Target: a minimum direct gap of 0.851 eV within 0.100 eV, among 14 crystals with the half-Heusler structure. Each candidate is calculated in turn with SCAN in VASP 6.6.1.

The mean nearest-neighbour distance of each candidate is known from earlier calculations:

```json
[
  {"candidate": "LiMgN", "mean nearest-neighbour distance (Å)": 2.14},
  {"candidate": "TiNiSn", "mean nearest-neighbour distance (Å)": 2.54},
  {"candidate": "TiNiGe", "mean nearest-neighbour distance (Å)": 2.42},
  {"candidate": "YPtSb", "mean nearest-neighbour distance (Å)": 2.83},
  {"candidate": "ScAuSn", "mean nearest-neighbour distance (Å)": 2.78},
  {"candidate": "LuAuSn", "mean nearest-neighbour distance (Å)": 2.83},
  {"candidate": "ThPtSn", "mean nearest-neighbour distance (Å)": 2.92},
  {"candidate": "ZrPtGe", "mean nearest-neighbour distance (Å)": 2.65},
  {"candidate": "LiMgP", "mean nearest-neighbour distance (Å)": 2.59},
  {"candidate": "ThPdSn", "mean nearest-neighbour distance (Å)": 2.92},
  {"candidate": "LiZnN", "mean nearest-neighbour distance (Å)": 2.11},
  {"candidate": "ThNiSn", "mean nearest-neighbour distance (Å)": 2.83},
  {"candidate": "HfNiSi", "mean nearest-neighbour distance (Å)": 2.48},
  {"candidate": "LiMgAs", "mean nearest-neighbour distance (Å)": 2.66}
]
```

Earlier results for crystals with the half-Heusler structure show that a larger mean nearest-neighbour distance mostly goes with a smaller minimum direct gap. This guides the choice among the candidates. Starting with TiNiGe gives 1.580 eV. Too high. Next is ZrPtGe, whose mean nearest-neighbour distance is larger at 2.65 Å, giving 2.000 eV. The result for ZrPtGe moved away from the target, against the rule of thumb, so mean nearest-neighbour distance is not all that counts. The search goes on. Since the value is too high, the search moves to a larger mean nearest-neighbour distance: ThPtSn (2.92 Å), giving 0.840 eV. The result is within the tolerance, and this crystal is the one sought.